To find the biaxial strain in the (0001) plane at which ReMo3Se4S4 (P3m1) had a density of 6.908 g/cm³, within 0.020 g/cm³, a series of PBE+D3(BJ) calculations was run in GPAW. Runs were possible at -1, 0, +1 and +2 % and at no intermediate or further settings.

The first value obtained, at 0 %, was 6.965 g/cm³. Because stretching a crystal usually lowers its density, and the value obtained so far was too high, the appropriate next setting was +1 %. It gave 6.867 g/cm³. The target of 6.908 g/cm³ lay between the results for 0 % and +1 %, which were neighbouring settings, but neither result was within the tolerance. The closer of the two was +1 %, with 6.867 g/cm³. A straight line between the two results reached the target at about +0.6 %.